**SrNbSeO2 (P4/mmm): the pressure needed for a wanted mean nearest-neighbour distance**

Using LDA in SIESTA, I look for the pressure at which SrNbSeO2 (P4/mmm) reaches a mean nearest-neighbour distance of 2.2312 Å, within 0.0030 Å. Available settings: 0, 5, 10 and 15 GPa. Calculations at other settings are not possible.

At 0 GPa, the result is 2.2975 Å.

Result so far: too high. It is known that pressure usually brings the atoms closer together, which points to 10 GPa. That run gives 2.2512 Å.

A straight line through the last two runs reaches the target at about 14.3 GPa. The nearest available setting is 15 GPa, which gives 2.2324 Å.

This meets the target within the tolerance, which ends the search after three runs.